## Finding a crystal with a given elastic constant C11 among crystals of two elements

The question is which of 16 crystals of two elements has an elastic constant C11 of 108 GPa within 10 GPa. To answer it, we calculate the elastic constant C11 with r2SCAN+D3(BJ) in GPAW 26.7.0, taking the candidates one by one. Each candidate's volume per atom is already available from earlier calculations, and the table below sets these values out.

```
candidate	volume per atom (Å³)
HgI (I4/mmm)	35.7
SiS2 (P4_2/nmc)	20.7
TaS2 (CdI2 type)	19.3
HgCl (I4/mmm)	27.1
InP (wurtzite)	25.3
InP (zinc blende)	25.4
GaAs (wurtzite)	22.6
SnCl4 (P-43m)	29.7
Li2Te (antifluorite)	22.5
HfTe2 (CdI2 type)	30.6
BP (zinc blende)	11.5
LiHg (CsCl type)	17.6
Mg2Pb (antifluorite)	26.0
HgTe (zinc blende)	34.9
SnBr4 (P-43m)	36.3
CaB6 (Pm-3m)	10.0
```

Our choice is guided by earlier results for crystals of two elements, in which a larger volume per atom mostly went along with a lower elastic constant C11.

Our first choice is SnBr4, for which we obtain 10 GPa. As the last result is too low, we pick SnCl4, whose volume per atom of 29.7 Å³ is smaller, and find 13 GPa. To raise the result, a candidate with a smaller volume per atom is selected: GaAs (22.6 Å³), giving 146 GPa. If we draw a straight line through the last two results, the target falls at a volume per atom of roughly 24.6 Å³. The closest remaining candidate is InP (wurtzite), at 25.3 Å³, which yields 121 GPa. By a linear estimate from the last two results, the target should lie at a volume per atom of about 26.7 Å³. The candidate left that comes nearest is HgCl, with 27.1 Å³, and its result is 24 GPa. A linear estimate from the last two results places the target near a volume per atom of 25.5 Å³. Among those left, InP (zinc blende) comes closest with 25.4 Å³, and the calculation gives 101 GPa. The result lies close enough to the target of 108 GPa, and this crystal is therefore the one sought.